# Searching among crystals with the cubic Laves structure for a crystal with a target Young's modulus

The task is to find, among 11 crystals with the cubic Laves structure, one with a Young's modulus of 181.06 GPa ± 4.00 GPa. Candidates are calculated one after another with r2SCAN in GPAW 26.7.0.

The table below summarises the mean nearest-neighbour distance for each candidate, taken from earlier calculations.

```
candidate  mean nearest-neighbour distance (Å)
LaPt2                                    2.930
Au2Bi                                    3.012
ZrZn2                                    2.746
YPt2                                     2.862
SrPd2                                    2.944
CaPd2                                    2.874
HfCd2                                    2.956
BaPt2                                    3.002
NaPt2                                    2.811
SrPt2                                    2.931
LuAl2                                    2.880
```

For crystals with the cubic Laves structure, earlier results suggest that the mean nearest-neighbour distance and the Young's modulus mostly move in opposite directions. Candidates with a larger mean nearest-neighbour distance are therefore expected to have a lower Young's modulus.

The first candidate is Au2Bi, with a Young's modulus of 60.73 GPa. The value is too low, so the search turns to a smaller mean nearest-neighbour distance: NaPt2, at 2.811 Å, gives 180.13 GPa. The deviation is within the tolerance. The crystal sought has therefore been found after two runs.